This search covers 13 crystals of three elements. The target is a minimum direct gap of 1.03 eV, with a tolerance of 0.10 eV, and I calculate the candidates singly with PBE in VASP 6.6.1. The candidates are listed below with their known values of mean atomic mass.

```
candidate	structure	mean atomic mass (u)
La4Si3O12	R-3	43.78
CdPb2Se3	Immm	127.29
Cd4Te3Se	Pmm2	113.93
Cd4Te3S	P-4m2	108.06
TaSbO4	Cmmm	61.12
SiGe3O8	P2/m	31.16
Hf2Si3C5	P3m1	50.13
Zn7CdTe8	R3m	99.43
ScAl3O6	R3	22.19
Sc4InN5	I4/mmm	36.47
ZrSiO4	P-4m2	30.55
Y2GaH9	P-3m1	21.38
AlGa5N6	Cm	38.30
```

For crystals of three elements, the minimum direct gap is mostly smaller where the mean atomic mass is higher, according to earlier results. This guided my choice.

1. The first calculation, for Y2GaH9, gives 2.52 eV.
2. The value is above the target. I therefore chose TaSbO4, with its higher mean atomic mass of 61.12 u, and got 1.02 eV.

With this result, I have found the crystal I was looking for, after two runs.